The question is what share of Cu replaced by Au brings the lattice parameter a of MgCuSn (half-Heusler) to 6.25 Å, give or take 0.01 Å. It is settled by PET-MAD-S 1.6 calculations in UPET 0.3.1. Calculations are limited to 0, 25, 50, 75 and 100 %.

The first run, at 50 %, gives 6.32 Å. The value is above the target. With only one run the direction is unclear, so 0 % is tried next, giving 6.18 Å. A straight line through the last two runs reaches the target at about 25 %. The nearest available setting, 25 %, gives 6.25 Å. That is within the tolerance, so the search ends here.